For Mn2SeO (P-4m2), which biaxial strain in the (001) plane brings the mean nearest-neighbour distance to 2.0943 Å, within 0.0020 Å? We calculate it with PBEsol, using VASP. The settings we can actually compute are -2, -1, 0, +1 and +2 %, and no others.

The first calculation is at 0 %, and it gives 2.0792 Å. We are too low at the moment. We know that stretching a crystal usually moves its atoms apart. That points to +2 %, which gives 2.0955 Å. That is within the tolerance, so the search stops here. For exactly 2.0943 Å, interpolation gives a setting of about +1.85 %.